Which of 12 crystals that contain vanadium has a net spin moment per atom of 0.90 μB, within 0.03 μB? The net spin moment per atom is calculated with rev-vdW-DF2 in VASP, one candidate at a time. From earlier calculations, the density of states near the Fermi level is available for every candidate. These values are tabulated below.

\begin{tabular}{lrr}
\hline
candidate & structure & DOS within 0.2 eV of the Fermi level (states/eV per atom) \\
\hline
HfVSe4 & C2/m & 0.514 \\
VPtSe3S & P3m1 & 0.480 \\
VWTe3Se & P3m1 & 0.340 \\
VFe2Se4 & C2/m & 0.755 \\
VSn2Se6 & P-3m1 & 0.396 \\
ZrVSnSe6 & P3m1 & 0.379 \\
VReTe2Se2 & P-6m2 & 0.610 \\
VWS4 & P-6m2 & 0.335 \\
VMnBr2N2 & P-6m2 & 0.489 \\
VMnTe4 & P-6m2 & 0.664 \\
VGe2SbSe5 & P3m1 & 0.358 \\
VWSe2S2 & P-6m2 & 0.272 \\
\hline
\end{tabular}

Earlier results for crystals that contain vanadium show that those with a higher density of states near the Fermi level mostly have a larger net spin moment per atom. This trend, which holds for crystals that contain vanadium, was used to guide the choice.

1. First run, VWS4: net spin moment per atom 0.12 μB.
2. To raise the value, VFe2Se4 is calculated (density of states near the Fermi level 0.755 states/eV per atom, higher): 0.88 μB.

This result meets the target of 0.90 μB, so the crystal sought has been found, after two runs.